**Which of the crystals that contain potassium has the wanted band gap**

This entry searches 11 crystals that contain potassium for one with a band gap of 3.282 eV, within 0.100 eV. Candidates are calculated one by one with HSE06@PBE in GPAW. The calculations use structures relaxed beforehand with r2SCAN. For every candidate, the mean atomic mass is already known. It is listed below.

```
candidate              mean atomic mass (u)
KNaLa2Sn4O12 (I4/mmm)                  50.3
K3SiBr7 (P4/mbm)                       64.1
Rb2KAsCl5F (I4mm)                      48.1
KS3Br (R3m)                            43.0
K2CdCl4 (I4/mmm)                       47.5
RbKCa2F6 (Fm-3m)                       31.9
KI (CsCl type)                         83.0
K6Au2Si3Ge5 (Pm)                       67.2
K2CO3 (P2_1/c)                         23.0
K4PbO4 (P-1)                           47.5
K2WO4 (C2/m)                           46.6
```

For crystals that contain potassium, earlier results indicate that the band gap is mostly smaller where the mean atomic mass is higher. The search uses this to decide which candidate to try. Run 1 is K6Au2Si3Ge5. Its band gap comes out as 1.052 eV. Too low, so the search moves to a lower mean atomic mass. Rb2KAsCl5F has 48.1 u and gives 4.494 eV. A linear estimate from the last two results gives a mean atomic mass of about 54.8 u. The nearest candidate left is KNaLa2Sn4O12 (50.3 u). Result: 3.252 eV. This is the crystal searched for. The search ends.